This section describes how I searched 9 crystals that contain boron for a mean nearest-neighbour distance of 2.318 Å (within 0.020 Å), computing the mean nearest-neighbour distance for each candidate in turn with LDA in CP2K 2026.2.

For all candidates, the mean atomic mass is known beforehand. The values are listed below.

```
candidate	structure	mean atomic mass (u)
V3B4	Immm	28.01
Al2GaBSb4	Pmm2	77.69
FeNiB2	Pmc2_1	34.04
BN	Fmm2	12.41
Ga2B2PN3	Pmm2	29.26
B4AsP3	Amm2	26.39
AlB2Sb3	Cmcm	68.98
InBAs2	R3m	68.87
V5SiB2	I4/mcm	38.05
```

Among crystals that contain boron, a higher mean atomic mass has mostly gone with a larger mean nearest-neighbour distance in earlier results, and I chose candidates accordingly. For the first candidate, BN, the calculation gives 1.437 Å. The value is below the target. Moving to a higher mean atomic mass, I calculated AlB2Sb3, whose mean atomic mass is 68.98 u, and found 2.306 Å. This crystal is therefore the one I was looking for.